At which biaxial strain in the (11-20) plane does the density of Ti2Ge2Te5 (P-3m1) come to 6.18 g/cm³, within 0.01 g/cm³? This is determined by calculations with rev-vdW-DF2 in Quantum ESPRESSO 7.5. The available settings are limited to -0.75, 0, +0.75 and +1.5 %, and no runs are possible in between.

Run 1 at +1.5 %: 6.12 g/cm³.

Status: the value is too low. It is known that stretching a crystal usually lowers its density. Setting +0.75 % lies on the side this indicates, and its result is 6.18 g/cm³.

This is within tolerance of the target, and the search ends.